**A target formation energy among crystals of space group P4/mmm**

This section seeks, among 9 crystals of space group P4/mmm, one whose formation energy is -3.33 eV/atom within 0.10 eV/atom. Each candidate is calculated in turn with SevenNet-0 in SevenNet.

Values of the mean nearest-neighbour distance, known from earlier calculations, are collected below for all candidates.

```
candidate   mean nearest-neighbour distance (Å)
TaNbAg2O6                                  2.17
CoCuMo2                                    2.61
NaInS                                      2.71
Sr2TiBiO6                                  2.19
Ca3ZrHf2O9                                 2.22
HfMoN2                                     2.22
GePb3Se4                                   2.98
TaNbCo6                                    2.57
LaYAl2O6                                   2.03
```

Within crystals of space group P4/mmm, earlier results show that the formation energy is mostly higher where the mean nearest-neighbour distance is larger. This tendency guides the selection.

With CoCuMo2 as the first candidate, the result is 0.08 eV/atom. The result is too high, so the next candidate should have a smaller mean nearest-neighbour distance: LaYAl2O6, at 2.03 Å, which gives -3.28 eV/atom. With this result inside the tolerance, the search among crystals ends after two runs.